## Setting the transverse strain of Al4As3P (P-43m) by variation of strain along [001] under uniaxial stress

Calculations with GFN1-xTB, performed in tblite 0.8.0, were used to establish at which strain along [001] under uniaxial stress the transverse strain of Al4As3P (P-43m) came to -0.4 % within a tolerance of 0.1 %. Runs were possible only at the following settings: -2, -1, +1 and +2 %.

A first calculation was carried out at -1 % and gave 0.4 %. The current value was too high, and because a crystal that is stretched in one direction usually shrinks across it, the search turned to the side this implied. At +1 % the result was -0.4 %. The value was within the tolerance, so the search concluded after two runs.